Which of 13 crystals that contain arsenic has a minimum direct gap of 1.22 eV, within 0.08 eV? I calculate the minimum direct gap candidate by candidate with r2SCAN+D3(BJ) in GPAW 26.7.0. Before these calculations, I had relaxed the crystal structures with PBEsol.

Known beforehand is the mean atomic mass of each candidate, as listed here:

```
candidate	structure	mean atomic mass (u)
Al2Ga2AsP3	Fmm2	45
In4SbAsP2	Pmm2	90
InAs	wurtzite	95
Al6SbAs3P2	Cm	48
Ga3As2P	I-4m2	65
AlB2AsP2	I-4m2	31
Ga6SbAs3P2	Cm	69
SrMg2As2	P-3m1	57
Al3As2P	I-4m2	44
Al8AsP7	R3	32
GaIn2AsP2	Imm2	73
Al2Ga2AsN3	Fmm2	39
In3SbAsP	Cm	95
```

In earlier results for crystals that contain arsenic, the ones with a higher mean atomic mass have mostly shown a smaller minimum direct gap. This guides which candidate I try next. The first candidate is Al8AsP7, which gives 1.34 eV. The value is above the target. I move to Al2Ga2AsN3, whose mean atomic mass is higher (39 u), and obtain 1.21 eV. With this crystal the target is met, and I end the search after two runs.